We search 9 crystals of space group P3m1 that contain phosphorus for a lattice parameter a of 3.953 Å within 0.020 Å, running PW91 in GPAW 26.7.0 for one candidate after another.

The candidates and their known mean atomic masses are listed here.

| candidate | mean atomic mass (u) |
|---|---|
| GaBP2 | 35.6 |
| GaAuAsP | 93.1 |
| AlGa4InP6 | 50.5 |
| AlGa2P3 | 43.2 |
| AlBPN | 20.7 |
| Ga2InP3 | 57.9 |
| In2AsP | 83.9 |
| ScGaAsP | 55.1 |
| Al2GaInP4 | 45.3 |

Among crystals of space group P3m1 that contain phosphorus, a higher mean atomic mass has mostly gone with a larger lattice parameter a in earlier results. The search uses this to pick candidates.

First, Ga2InP3 is calculated, giving a lattice parameter a of 4.009 Å.

Since the value is too high, we choose ScGaAsP, whose mean atomic mass is lower at 55.1 u. The result is 4.161 Å.

The result for ScGaAsP moved away from the target, against the rule of thumb, so the mean atomic mass is not all that counts. Since the value is too high, we choose AlGa2P3, whose mean atomic mass is lower at 43.2 u. The result is 3.910 Å.

The last two results, on a straight line, reach the target at a mean atomic mass of about 45.2 u. We take Al2GaInP4 (45.3 u), the nearest remaining, and get 3.964 Å.

This is the crystal the search was looking for.